Screening crystals of space group P31m that contain nitrogen by lattice parameter a

This search looks for a lattice parameter a of 5.0900 Å, within 0.1000 Å, among 11 crystals of space group P31m that contain nitrogen, calculating one candidate at a time with GFN1-xTB in tblite 0.8.0. The mean atomic mass is already known for every candidate:

```
candidate  mean atomic mass (u)
In6As3P2N                  82.5
In6As5N                    89.8
B6PN5                      13.8
In6P5N                     71.5
B6SbP2N3                   24.2
ScIn5N6                    58.6
B6P5N                      19.5
Al6As3P2N                  38.6
B6AsP2N3                   20.3
B6AsN5                     17.5
Ga6As3P2N                  59.9
```

Earlier results for crystals of space group P31m that contain nitrogen show that a higher mean atomic mass mostly goes with a larger lattice parameter a. This guides the choice.

The first run, on In6As5N, yields 7.1779 Å.

Since the result lies above the target, B6SbP2N3 comes next, with a lower mean atomic mass of 24.2 u. Its value is 5.3259 Å.

A straight line through the last two results puts the target at a mean atomic mass of about 15.8 u. Of the remaining candidates, B6AsN5 comes nearest, at 17.5 u, and gives 4.6883 Å.

The last two results, joined by a straight line, place the target at a mean atomic mass of about 21.7 u. B6AsP2N3, at 20.3 u, is nearest and gives 5.1159 Å.

This is the crystal the search was looking for.